We want to find the strain along [1-100] under uniaxial stress at which Mn3Ir (P6_3/mmc) attains a mean nearest-neighbour distance of 2.438 Å, to within 0.001 Å. This is done with a series of calculations using PET-OMAD-S in UPET. The settings available for the runs are limited to -2.25, -1.5, -0.75 and 0 %.

We begin at 0 %, where the calculation yields 2.448 Å.

The result up to this point is too high. It is known that stretching a crystal usually moves its atoms apart, so the setting has to be shifted accordingly, and with -1.5 % the calculation gives 2.438 Å. That is within the tolerance around the target of 2.438 Å, which brings the search to an end.